The aim is to find the shear strain between [11-20] and [1-100] that brings the mean nearest-neighbour distance of ZrNbN2 (P3m1) to 2.226 Å with a tolerance of 0.002 Å. Calculations are carried out at the PET-MAD-S 1.6 level in UPET 0.3.1. Runs are available exclusively at 0, +2.25, +4.5 and +6.75 %, and no intermediate settings were examined.

The first calculation, at 0 %, gives 2.238 Å.

With the extreme setting yielding an excessive value in the first run, the remaining candidates all lie on a single side. The subsequent calculation at +2.25 % returns 2.225 Å. As this matches 2.226 Å within the tolerance, the procedure is complete after two runs.